Ga2O3 (C2/m), density. Want 5.53 g/cm³, within 0.01 g/cm³. Will scan strain along [001] under uniaxial stress. GFN1-xTB calculations in tblite 0.8.0. Settings are limited to -2.4, -1.2, 0, +1.2 and +2.4 %. Other values cannot be run.

Started at 0 %. Result: 5.57 g/cm³. So far the value is too high. We know that stretching a crystal usually lowers its density. That points to +2.4 %, which gives 5.51 g/cm³. A line through the last two points hits the target near +1.6 %. Closest option is +1.2 %. Got 5.54 g/cm³. This is within the tolerance of the target. The search ends.

Full list of runs, in sequence:

| strain (%) | density (g/cm³) |
|---|---|
| 0 | 5.57 |
| 2.4 | 5.51 |
| 1.2 | 5.54 |